Our goal here is a density of 10.377 g/cm³ for In3Cu2Au2Sn (Pmm2), within 0.010 g/cm³. We vary the biaxial strain in the (001) plane and calculate each setting with r2SCAN in the unnamed plane-wave code. Here the calculations cover -0.5, 0, +0.5 and +1 % and no other settings.

The first run, at +1 %, gives 10.353 g/cm³.

Right now we are too low. Here the physics helps: stretching a crystal usually lowers its density. That points us to +0.5 %, which gives 10.409 g/cm³. Here the search runs out of settings. 10.377 g/cm³ sits between what +0.5 % and +1 % give, and those two are neighbours, but each falls outside the tolerance. The best we have is +1 % at 10.353 g/cm³. A straight line between their results crosses 10.377 g/cm³ near +0.79 %.